The aim is to find the biaxial strain in the (001) plane that gives Co2Ni2Si3Ge (Pm) a mean nearest-neighbour distance of 2.2950 Å, to within 0.0010 Å. We run calculations with PBE in VASP to find it. Only the following settings are possible for the runs: 0, +0.8, +1.6 and +2.4 %.

The first run is at 0 %. It gives 2.2929 Å. It is known that stretching a crystal usually moves its atoms apart. The current value is too low, so the next setting was +1.6 %. This run gave 2.3037 Å. The target lies between the results at 0 % and +1.6 %. So the next run is at +0.8 %, between the two. It gives 2.2983 Å. Between 0 % and +0.8 % there is no other setting. The target of 2.2950 Å lies between their results, but neither is within the tolerance. The closest is 0 %, with 2.2929 Å. A linear estimate gives about +0.31 %.

Every run from the steps above appears in the table below, with the first run at the top.

```
strain (%),mean nearest-neighbour distance (Å)
0,2.2929
1.6,2.3037
0.8,2.2983
```